This search looks for the biaxial strain in the (001) plane that brings the mean nearest-neighbour distance of NbCu3S4 (P-43m) to 2.3194 Å, to within 0.0006 Å, using PBEsol in Quantum ESPRESSO. Runs are available at -1.2, 0, +1.2 and +2.4 % and at no other settings.

Starting at +2.4 %, the calculation returns 2.3231 Å. So far the result is too high. Physics offers a guide here: stretching a crystal usually moves its atoms apart. Following that hint, the next run uses +1.2 % and yields 2.3191 Å. That falls inside the tolerance, which brings the search to a close. Interpolation suggests that precisely 2.3194 Å corresponds to a setting of about +1.29 %.